Which of these 11 crystals that contain germanium reaches a band gap of 2.550 eV, to within 0.100 eV? Candidates were calculated one by one, LAK in VASP. Geometries come from an earlier relaxation with PBE.

Mean atomic mass is available for all candidates beforehand:

```json
[
  {"candidate": "Ge3Sn3N8 (P-6)", "mean atomic mass (u)": 49},
  {"candidate": "Ge2SnN4 (R3m)", "mean atomic mass (u)": 46},
  {"candidate": "Si2GeSnO8 (Pmmm)", "mean atomic mass (u)": 31},
  {"candidate": "HfSi2GeO8 (I-4m2)", "mean atomic mass (u)": 36},
  {"candidate": "GeSn2C (P6_3mc)", "mean atomic mass (u)": 81},
  {"candidate": "GeBi2Te2S2 (Imm2)", "mean atomic mass (u)": 116},
  {"candidate": "TiNbSi2Ge2 (F222)", "mean atomic mass (u)": 57},
  {"candidate": "Si2Ge3SnN8 (Pm)", "mean atomic mass (u)": 36},
  {"candidate": "Si3Ge2C5 (P3m1)", "mean atomic mass (u)": 29},
  {"candidate": "Co2Pt4Ge3 (Amm2)", "mean atomic mass (u)": 124},
  {"candidate": "RuGeO4 (Cmmm)", "mean atomic mass (u)": 40}
]
```

The choice is guided by earlier results for crystals that contain germanium, where a higher mean atomic mass mostly came with a smaller band gap. The first run, for RuGeO4, gives 0.000 eV. Too low, so next a crystal with a lower mean atomic mass: Si3Ge2C5 (29 u), which gives 2.596 eV. This crystal meets the target within the tolerance. Total: two runs.